Among 10 crystals that contain aluminium, a crystal with a formation energy of −0.975 eV/atom (tolerance 0.030 eV/atom) is sought. Each candidate is calculated separately with PBE in VASP. The candidates and their volume per atom, as obtained in earlier calculations:

| candidate | structure | volume per atom (Å³) |
|---|---|---|
| Al6Te7 | P2_1/m | 27.11 |
| SmV2Al8Ga2 | Cmcm | 17.30 |
| Hf3Mn2AlC5 | P6_3/mmc | 11.44 |
| AlSn | WC type | 25.39 |
| VAl5 | R-3c | 15.37 |
| CrAlO3 | R3c | 9.35 |
| Al3In2Sb4As | R3m | 31.26 |
| GaAlN2 | Pmn2_1 | 11.19 |
| Al3Ga2BN6 | P31m | 10.06 |
| Ti2AlCu | P3m1 | 15.70 |

For crystals that contain aluminium, earlier results indicate that volume per atom and formation energy mostly rise together: a larger volume per atom goes with a higher formation energy. This relation is used to select candidates. The first candidate is CrAlO3. Its formation energy is −2.477 eV/atom. The value is too low. AlSn, with its larger volume per atom of 25.39 Å³, is calculated next and yields 0.197 eV/atom. Linear estimate: target at volume per atom ≈ 18.36 Å³. Nearest remaining candidate: SmV2Al8Ga2, volume per atom 17.30 Å³. Result: −0.201 eV/atom. Above target. Selecting a smaller volume per atom: Al3Ga2BN6, volume per atom 10.06 Å³, result −0.971 eV/atom. This is the crystal that was looked for. No further candidates are examined.